The aim is to identify, among 11 crystals of space group P6_3/mmc, a crystal whose mean nearest-neighbour distance is 1.72 Å to within 0.04 Å. Candidates are calculated one after another with r2SCAN+D3(BJ) using the unnamed plane-wave code. For every candidate, the mean atomic mass is available in advance, as shown here.

| candidate | mean atomic mass (u) |
|---|---|
| Ti2Al | 40.9 |
| WSe2 | 113.9 |
| GaInO2 | 54.1 |
| GaS | 50.9 |
| SiO2 | 20.0 |
| HfAl2 | 77.5 |
| LiZrTa | 93.0 |
| GeO2 | 34.9 |
| TaTe2 | 145.4 |
| VS2 | 38.4 |
| BaAgBi | 151.4 |

Among crystals of space group P6_3/mmc, a higher mean atomic mass has mostly gone with a larger mean nearest-neighbour distance in earlier results, and the search uses this as a guide.

HfAl2 is taken first. Its mean nearest-neighbour distance comes out as 2.73 Å. To bring the result down, a crystal with a lower mean atomic mass is chosen, namely GeO2 at 34.9 u, and it yields 1.71 Å. As the result falls within the tolerance, this crystal is the one the search was for.